### Finding the share of N replaced by As that gives Al2Ga3InN6 (Cm) the wanted lattice parameter b

At what share of N replaced by As does the lattice parameter b of Al2Ga3InN6 (Cm) come to 3.75 Å, within 0.04 Å? This is settled by calculations with VASP 6.6.1 using PBE. Because runs can be performed only at 0, 33.3, 66.7, 83.3 and 100 %, the discussion that follows is confined to these settings.

A calculation at 100 % provides the starting value of 4.10 Å.

A value that is too high at the very end of the range leaves only the settings on one side to be tried, and the search accordingly moved to 66.7 %, where the result was 3.76 Å. The result is therefore close enough to the target, and the search concluded after two runs.